**Search among elemental crystals for a target Fermi velocity**

The aim is to find, among 11 elemental crystals, one with a Fermi velocity of 3.635 ×10⁵ m/s, within 0.300 ×10⁵ m/s. Candidates are calculated one at a time with PW91 in SIESTA 5.4.2.

The table below lists the volume per atom of each candidate, taken from earlier calculations.

\begin{tabular}{lrr}
\hline
candidate & structure & volume per atom (Å³) \\
\hline
Co & P6\_3/mmc & 10.870 \\
Co & fcc & 10.879 \\
Pt & hcp & 15.820 \\
Mo & fcc & 16.108 \\
Pt & fcc & 15.665 \\
Na & C2/m & 36.574 \\
Cd & hcp & 22.132 \\
In & Pm-3m & 29.704 \\
Cu & fcc & 11.799 \\
Na & hcp & 36.576 \\
Na & bcc & 36.486 \\
\hline
\end{tabular}

The choice is guided by earlier results for elemental crystals: those with a larger volume per atom mostly have a higher Fermi velocity.

First, Pt (fcc) is calculated, giving 4.097 ×10⁵ m/s.

Too high. Next comes Cu, whose volume per atom is smaller at 11.799 Å³, and it gives 11.332 ×10⁵ m/s.

Cu moved the result away from the target. Volume per atom is evidently not the only factor, and the search continues. Since the result is too high, Co (P6_3/mmc) is chosen for its smaller volume per atom (10.870 Å³). It gives 3.317 ×10⁵ m/s.

Too low. Next comes Co (fcc), whose volume per atom is larger at 10.879 Å³, and it gives 3.787 ×10⁵ m/s.

This is within the tolerance of the target, so this crystal is the one sought.